Goal for MgZn3S4 (Pm-3m): find the pressure that gives a mean nearest-neighbour distance of 2.525 Å, to within 0.004 Å. Runs are done in SevenNet 0.13.0 at the SevenNet-0 level. The available settings are 0, 2.5, 5, 7.5 and 10 GPa, and no others can be run.

Run 1, at 0 GPa, yields 2.572 Å. Current value too high. As pressure usually brings the atoms closer together, 2.5 GPa is the setting to try now. It gives 2.547 Å. Drawing a straight line through the two latest results points to roughly 4.7 GPa. At 5 GPa, the nearest setting, the value is 2.524 Å. That is within the tolerance of the target, so the search stops here.